This search goes through 10 crystals of two elements to find a density of 4.03 g/cm³, within 0.30 g/cm³. One candidate is calculated at a time, using r2SCAN in ABACUS.

The known mean atomic masses of the candidates are listed below.

```
candidate           mean atomic mass (u)
GaAs (zinc blende)                 72.32
CaCl2 (Pnnm)                       36.99
HfN (rock salt)                    96.25
SnSe2 (CdI2 type)                  92.22
PtSe2 (CdI2 type)                 117.67
ZnS (wurtzite)                     48.72
HfO2 (fluorite)                    70.16
InAs (zinc blende)                 94.87
MnSe (zinc blende)                 66.95
PbS (rock salt)                   119.63
```

Previous results for crystals of two elements suggest a link: a higher mean atomic mass mostly comes with a higher density. The choice of candidates follows this. First comes CaCl2, with a density of 2.18 g/cm³. Too low. The search moves to a higher mean atomic mass and takes ZnS (48.72 u). Its result is 4.09 g/cm³. This crystal meets the target, which ends the search after two runs.